Finding the strain along [11-20] under uniaxial stress that gives BN (P6_3/mmc) a chosen transverse strain

At which strain along [11-20] under uniaxial stress does the transverse strain of BN (P6_3/mmc) reach 0.064 %, within 0.020 %? This section answers the question with LDA calculations in GPAW 26.7.0. The runs can only be made at the following settings: -1.6, -0.8, +0.8 and +1.6 %.

The search begins with a run at +0.8 %, which gives −0.076 %.

At this point the value is too low. It is known that a crystal that is stretched in one direction usually shrinks across it, so the search moves to −0.8 %. The result there is 0.075 %. With this result close enough to 0.064 %, the search ends after two runs.